The task: find the biaxial strain in the (0001) plane at which TiS2 (CdI2 type) has a volume per atom of 18.597 Å³, within 0.090 Å³. We calculate with PBE+D3(BJ) in VASP 6.6.1. We treat the settings as a discrete list: -3, -1.5, 0, +1.5 and +3 %. A run at any value outside this list is not possible.

The first run, at 0 %, gives 17.926 Å³. So far the result is too low. We know that stretching a crystal usually gives it more volume. This points us to +1.5 %, and the run there gives 18.360 Å³. We fit a straight line to the last two runs and read off about +2.3 %. The run at +3 %, nearest to that, gives 18.802 Å³. Settings +1.5 % and +3 % are neighbours, and their results bracket 18.597 Å³. Neither result is close enough. We report +3 % as the closest, at 18.802 Å³, and a linear interpolation puts the target near +2.3 %.

Here are all the runs from this section, in the order we carried them out.

```
strain (%)  volume per atom (Å³)
0                         17.926
1.5                       18.360
3                         18.802
```